For GaIn3Se2S2 (P3m1), we look for the biaxial strain in the (0001) plane that gives a band gap of 0.3 eV within 0.1 eV, using PBE+D3 calculations in CP2K 2026.2. The crystal structures stem from an earlier relaxation with PBE+D3(BJ). The setup permits runs at -3, -1.5, 0 and +1.5 %. No intermediate or further settings enter the calculation.

Starting at 0 %, we find 0.6 eV. Too high. A single run gives no direction, so we add a run at −1.5 %, which yields 0.9 eV. From a linear estimate through the last two points, the target lies at about +1.5 %. At the nearest setting, +1.5 %, we find 0.3 eV. The result meets the target of 0.3 eV within the tolerance, so the search stops here.